### Finding the share of N replaced by C that gives ZrN (rock salt) a chosen bulk modulus

We want to find the share of N replaced by C at which ZrN (rock salt) has a bulk modulus of 261.7 GPa, give or take 2.0 GPa. To get there we run PBEsol calculations in the unnamed code. Keep in mind that runs are possible only at 0, 25, 50, 75 and 100 %, and at no other setting.

At 75 %, our first calculation comes out at 246.2 GPa. The value is below the target, and one point doesn't show us the direction. A second run at 25 % gives 262.7 GPa. That falls within the tolerance, so we are done. For the record, an interpolation between runs puts exactly 261.7 GPa at roughly 28.0 %.